# Finding the pressure that gives Rb2Te (P6_3/mmc) a chosen maximum zone-centre phonon frequency without LO shift

What pressure brings the maximum zone-centre phonon frequency without LO shift of Rb2Te (P6_3/mmc) to 145.79 cm⁻¹? We accept anything within 2.00 cm⁻¹ and find it with LDA calculations in GPAW. The settings we can run are 0, 1.5, 3, 4.5 and 6 GPa, and those are the only ones available to us.

The first run is at 0 GPa, and it gives 116.10 cm⁻¹.

Since the first run sat at one end of the range and its value was already too low, there is only one direction left to go. So we move to 1.5 GPa, which gives 127.32 cm⁻¹.

Putting a straight line through the last two results puts the target at roughly 4.0 GPa. The closest setting is 4.5 GPa, and there we get 145.74 cm⁻¹.

This result is close enough to the target of 145.79 cm⁻¹, which ends the search.